### Screening crystals that contain magnesium for a target volume per atom

We sought, among 11 crystals that contain magnesium, a crystal with a volume per atom of 18.37 Å³ to within 0.90 Å³. Candidates were calculated one after another with BLYP using VASP. The candidates and their previously known mean atomic mass are as follows.

| candidate | mean atomic mass (u) |
|---|---|
| CsMg3 (Pmm2) | 51.5 |
| MgS (wurtzite) | 28.2 |
| MgB2 (P6/mmm) | 15.3 |
| MgSi (P4/mmm) | 26.2 |
| MgO2 (Pa-3) | 18.8 |
| MgS (zinc blende) | 28.2 |
| MgO (rock salt) | 20.2 |
| Mg3Sb2 (P-3m1) | 63.3 |
| Ca2MgN2 (C2/m) | 26.5 |
| MgS (rock salt) | 28.2 |
| MgTe2 (P4/mmm) | 93.2 |

Earlier results for crystals that contain magnesium show that those with a higher mean atomic mass mostly have a larger volume per atom. This trend was used to guide the choice among the candidates. We began with MgS (wurtzite), for which the volume per atom is 23.69 Å³. To lower the result, we selected a crystal with a lower mean atomic mass: MgB2, at 15.3 u. Its calculation yields 9.74 Å³. Linear estimation from the two most recent results points to a mean atomic mass of about 23.3 u. Among the remaining crystals, MgSi, with 26.2 u, is closest and gave 18.54 Å³. The result lies within the tolerance, and this crystal is therefore the one sought.